# Crystals that contain zirconium with a desired bulk modulus

Among 11 crystals that contain zirconium, we seek one with a bulk modulus of 207.6 GPa ± 5.0 GPa, computing candidates in turn with PET-MAD-S 1.6 using UPET. From earlier calculations, the candidates have the following formation energies:

```
candidate           formation energy (eV/atom)
ZrSiC2 (Pmc2_1)                         -0.219
ZrTiPd2Sn2 (P-4m2)                      -0.726
ZrNb3N4 (R-3m)                          -1.334
ZrTiNb2N4 (C2/m)                        -1.573
ZrVSi2 (Pmmm)                           -0.310
ZrIn3 (Cu3Au type)                      -0.310
ZrHf5C5N (Cm)                           -1.294
ZrTi2TaSi8 (Amm2)                       -0.521
LuZrAu4 (C2/m)                          -0.759
Zr4HfC2N3 (Cm)                          -1.677
ZrHfC2 (P4/mmm)                         -1.087
```

The choice is guided by earlier results for crystals that contain zirconium: those with a higher formation energy mostly have a lower bulk modulus.

The calculation begins with Zr4HfC2N3 and yields 213.4 GPa. The value is too high. ZrTiNb2N4, with a higher formation energy (-1.573 eV/atom), gives 243.3 GPa. Contrary to the rule of thumb, ZrTiNb2N4 moved the result away from the target. The formation energy alone does not decide, and the search goes on. Since the value lies above the target, we turn to ZrNb3N4, whose formation energy is higher at -1.334 eV/atom. It gives 238.6 GPa. Since the value lies above the target, we turn to ZrHfC2, whose formation energy is higher at -1.087 eV/atom. It gives 208.2 GPa. This crystal is the one sought, and the search ends.